Task: find the biaxial strain in the (0001) plane at which the mean nearest-neighbour distance of W2Mo2SeS7 (P3m1) reaches 2.416 Å, within 0.001 Å. Calculations with MACE-MPA-0+D3(BJ) in MACE 0.3.16 answer this. The available settings are limited to -1.5, -1, -0.5 and 0 %. No other values can be run.

At 0 %, the result is 2.419 Å.

The current value is too high, and stretching a crystal usually moves its atoms apart. The search therefore moves to -1 %. The result there is 2.413 Å.

The last two runs, joined by a straight line, meet the target at roughly -0.50 %. The next run is at -0.5 %: 2.416 Å.

That meets the target within the tolerance. The search stops here after three runs.

All runs are collected in the following table in the order of execution.

```json
[
  {"strain (%)": 0, "mean nearest-neighbour distance (Å)": 2.419},
  {"strain (%)": -1, "mean nearest-neighbour distance (Å)": 2.413},
  {"strain (%)": -0.5, "mean nearest-neighbour distance (Å)": 2.416}
]
```